For ZnTe (zinc blende), we want the thickness of a film with (110) faces that gives a mean nearest-neighbour distance of 2.580 Å within 0.002 Å. Calculations with PBEsol in GPAW settle this. Runs are possible only at the following settings: 4.3, 8.6, 12.9 and 17.2 Å.

The first run, at 4.3 Å, gives 2.552 Å. Starting from an extreme setting gave a value that is too low. That leaves settings on one side only, and the next run, with 12.9 Å, gives 2.591 Å. Since the target falls between the runs at 4.3 Å and 12.9 Å, the next run is at 8.6 Å, in between. The result is 2.581 Å. The result lies within the tolerance, and the search is done after three runs.

For reference, here are all the runs in the order they were carried out.

| thickness (Å) | mean nearest-neighbour distance (Å) |
|---|---|
| 4.3 | 2.552 |
| 12.9 | 2.591 |
| 8.6 | 2.581 |